**Finding the biaxial strain in the (001) plane that gives Ba3In2O6 (I4/mmm) a target band gap**

This search asks at which biaxial strain in the (001) plane the band gap of Ba3In2O6 (I4/mmm) reaches 2.25 eV, within 0.01 eV. HSE06 calculations in VASP answer it. All structures use geometries that r2SCAN relaxed beforehand. Runs exist only at the following settings: -2.4, -1.6, -0.8 and 0 %.

Starting at 0 %, the calculation gives 2.10 eV.

A value that is too low at the outermost setting leaves only one direction open. The search therefore tries -1.6 % next and obtains 2.20 eV.

A straight line through the last two runs reaches the target at about -2.40 %. The nearest available setting is -2.4 %, which gives 2.25 eV.

The target, 2.25 eV, is reached within the tolerance, and the search stops.

The following table records all runs from this section in the order they ran.

| strain (%) | band gap (eV) |
|---|---|
| 0 | 2.10 |
| -1.6 | 2.20 |
| -2.4 | 2.25 |